Setting the electronic permittivity of MgZn2O3 (P-3m1) by varying the biaxial strain in the (0001) plane

We search for the biaxial strain in the (0001) plane at which the electronic permittivity of MgZn2O3 (P-3m1) equals 4.542 within 0.010, using PBEsol in VASP 6.6.1. Runs can only be done at 0, +1.5, +3 and +4.5 %. Nothing in between is available.

The search begins at 0 %, with a result of 4.470. Run 1 was at an end of the available range. The value was too low. The search continues on the one remaining side. Setting +1.5 % gives 4.540. This lies within the tolerance, and the search ends.